We want to find the strain along [0001] under uniaxial stress at which SiC (R3m) has a volume per atom of 10.227 Å³, to within 0.010 Å³, using PET-OMAD-S+D3(BJ) calculations in UPET. Calculations are available only at the following settings: -1.6, -0.8, 0, +0.8 and +1.6 %.

The search opens with a run at 0 %, which gives 10.167 Å³. With the result too low, we can rely on a simple physical fact: stretching a crystal usually gives it more volume. The setting that this suggests next is +1.6 %, and it gives 10.299 Å³. Drawing a straight line through the two most recent results, the target lies at roughly +0.73 %. At the nearest setting, +0.8 %, the result is 10.233 Å³. This is within the tolerance, so +0.8 %, with 10.233 Å³, answers the question after three runs.

The table below lists every run described above, in the order in which it was carried out.

| strain (%) | volume per atom (Å³) |
|---|---|
| 0 | 10.167 |
| 1.6 | 10.299 |
| 0.8 | 10.233 |